Which of 12 crystals that contain cadmium has a band gap of 4.731 eV, within 0.100 eV? We calculated the band gap with PBE0 in the unnamed plane-wave code, one candidate at a time. The crystal structures had been relaxed beforehand with PBE.

For each candidate, the table gives the known mean atomic mass.

```
candidate,structure,mean atomic mass (u)
V2ZnCdO7,C2,36
Cd3Hg2SeS4,R3m,95
Mg2CdO3,P-3m1,35
Nb2ZnCdO7,C2,43
NbVZnCdO7,P1,39
V2Cd2O7,C2/m,40
AlInCdO4,R3m,45
Zn2Cd2Te3Se,R3m,102
CdTe,P3_221,120
CdS,P6_3mc,72
CdHg5S6,Pm,109
Zn3Cd2PbSe6,Cm,92
```

For crystals that contain cadmium, earlier results show that the band gap is mostly smaller where the mean atomic mass is higher. The search made use of this.

The first calculation, for NbVZnCdO7, gives 5.127 eV.

To lower the result, we chose AlInCdO4, whose mean atomic mass is higher (45 u). This gives 3.061 eV.

The linear estimate for the mean atomic mass is 40 u. Among those left, V2Cd2O7 is closest, at 40 u. Its value is 4.674 eV.

This is the crystal that was sought.